For ZnO (wurtzite) we seek the pressure that brings its linear thermal expansion coefficient at 300 K to 4.1 ×10⁻⁶/K, allowing a tolerance of 0.3 ×10⁻⁶/K. The calculations are run with PET-OMAD-S in UPET. It should be borne in mind that the computations are limited to 0, 4, 8 and 12 GPa.

The opening run is made at 12 GPa, and it returns -1.6 ×10⁻⁶/K. With the first run made at a limit of the range and its value too low, settings on only one side are left for consideration. 8 GPa is selected next. The result is 0.5 ×10⁻⁶/K. Drawing a straight line through the two most recent results, we expect the target near 1.1 GPa. We therefore run at 0 GPa, the closest setting to hand, and obtain 4.1 ×10⁻⁶/K. This meets the target of 4.1 ×10⁻⁶/K within the tolerance, and the search ends after three runs.